Among 14 crystals of space group R-3m, one is sought whose maximum zone-centre phonon frequency without LO shift equals 548.02 cm⁻¹ within 20.00 cm⁻¹. The candidates are calculated one after the other with r2SCAN in the unnamed code.

The table below lists the mean nearest-neighbour distance of each candidate, as obtained in earlier calculations.

```
candidate   mean nearest-neighbour distance (Å)
YSc2In2N5                                  2.31
Mg3ZnSi2O8                                 1.78
LaY4N5                                     2.48
Ta2Al3Co                                   2.59
MgAl                                       2.97
Re2W3                                      2.69
TiVC2                                      2.10
NaLuSe2                                    2.86
CoNiS2                                     2.15
Pb8Te4SeS3                                 3.09
Nb2Mo3                                     2.75
Ca2AuBrO2                                  2.28
Mg2Ni3B                                    2.31
InBP2                                      2.38
```

Among crystals of space group R-3m, the maximum zone-centre phonon frequency without LO shift has in earlier results mostly fallen as the mean nearest-neighbour distance rises, and the search is guided accordingly.

The search begins with MgAl. Its maximum zone-centre phonon frequency without LO shift is calculated to be 314.98 cm⁻¹. The result lies below the target. The next choice is therefore Ta2Al3Co, whose mean nearest-neighbour distance of 2.59 Å is smaller. Its result is 557.39 cm⁻¹. The result matches the target of 548.02 cm⁻¹ within the tolerance, so this crystal is the one looked for, found after two runs.